This workflow looks for the isotropic strain that brings the energy above the undeformed crystal of ZnO (wurtzite) to 31 meV/atom, with a tolerance of 2 meV/atom. The calculations use LDA in the unnamed plane-wave code. Only the settings -3, -2.4, -1.2 and -0.6 % can be computed.

The first run, at -1.2 %, gives 8 meV/atom.

The current result is too low. Since the energy rises as the crystal is deformed further, the next setting is chosen on the side that corrects this, which is -2.4 %. It gives 32 meV/atom. This result is within the tolerance, so the search ends here.